Using CHGNet 0.3.0 in the chgnet package, I compute the Young's modulus of one candidate after another among 12 crystals of three elements until one is at 46.70 GPa to within 9.00 GPa. Listing the mean nearest-neighbour distance of each candidate, taken from calculations done before:

```
candidate	structure	mean nearest-neighbour distance (Å)
Sc2Si2O7	C2/m	1.72
SrCuO2	P4/mmm	2.14
TaSbO5	I4mm	1.92
MoTeS	F-43m	2.53
GaInN2	Pmn2_1	2.01
InCuTe2	I-42d	2.66
LiTiO2	P4/mmm	1.99
W2SnO8	Cmmm	1.97
CdNiO2	R-3m	2.21
MgCoF4	Cmmm	2.02
Zn2SeS	P-4m2	2.40
MoTeO6	P4/mmm	1.92
```

For crystals of three elements, earlier results suggest that when the mean nearest-neighbour distance is larger, the Young's modulus is mostly lower. That guides my next pick.

The first candidate is W2SnO8, and its Young's modulus comes out as 260.64 GPa.

The result is above the target, so I picked InCuTe2, with a larger mean nearest-neighbour distance of 2.66 Å. Result: 4.94 GPa.

A straight line through the last two results puts the target at a mean nearest-neighbour distance of about 2.55 Å. Among those left, MoTeS comes nearest (2.53 Å), and it gives 9.16 GPa.

That falls short, so I went to a smaller mean nearest-neighbour distance with Zn2SeS (2.40 Å): 50.23 GPa.

This is within tolerance, so the search ends here after four runs.